## Setting the volume per atom of GaBAsN (P-6m2) by pressure

We want the pressure at which GaBAsN (P-6m2) has a volume per atom of 16.66 Å³, give or take 0.07 Å³. I used r2SCAN+D3(BJ) in VASP 6.6.1 to find it. Any run would have to use one of 0, 0.5, 1, 1.5 and 2 GPa.

The first run, at 0 GPa, gives 17.52 Å³. Right now the value is too high. Since pressure lowers the volume per atom, I moved to 0.5 GPa. The value there is 17.10 Å³. A linear estimate through the last two runs points to about 1.02 GPa. 1 GPa is the nearest setting available, and it gives 16.71 Å³. This one is within the tolerance. The search is finished.